## Selecting from crystals of two elements by density

Question: which of 15 crystals of two elements has a density of 9.124 g/cm³, within 0.300 g/cm³? The density is calculated for one candidate at a time with LDA in Quantum ESPRESSO.

The table gives the known mean atomic mass of each candidate.

```
candidate    structure  mean atomic mass (u)
BN           NiAs type                    12
Mn4N             P-43m                    47
PdTe2        CdI2 type                   121
ZrO2          P4_2/nmc                    41
CO2              I-42d                    15
AlAg         NiAs type                    67
Sn3N4            I-43d                    59
CuN2          fluorite                    31
GaMo3            Pm-3n                    89
AuMo3            Fm-3m                   121
VMn          CsCl type                    53
AlCu3       Cu3Au type                    54
Li2Y       cubic Laves                    34
CsK2          P6_3/mmc                    70
VMo          CsCl type                    73
```

The choice of candidate relies on earlier results for crystals of two elements, in which a higher mean atomic mass mostly came with a higher density.

1. For Sn3N4, calculated first, the result is 6.826 g/cm³.
2. A higher mean atomic mass should raise the result. Candidate GaMo3 (89 u) gives 10.226 g/cm³.
3. A straight line through the last two results puts the target at a mean atomic mass of about 79 u. Nearest among those left: VMo (73 u), giving 8.928 g/cm³.

The target was 9.124 g/cm³, and this crystal meets it. Search stopped after three runs.